To find the strain along [1-100] under uniaxial stress that brings the volume per atom of HfNbCN (R3m) to 11.69 Å³ (tolerance 0.01 Å³), we ran a series of CHGNet 0.3.0 calculations in the chgnet package. Within this study, runs can be made at -3, -1.5, 0, +1.5 and +3 % and at no other setting.

At 0 %, the initial calculation yields 11.65 Å³. At this stage the result was too low. It is known that stretching a crystal usually gives it more volume, so +1.5 % was chosen next, giving 11.69 Å³. The result agrees with the target of 11.69 Å³ within the tolerance, so the search stopped here.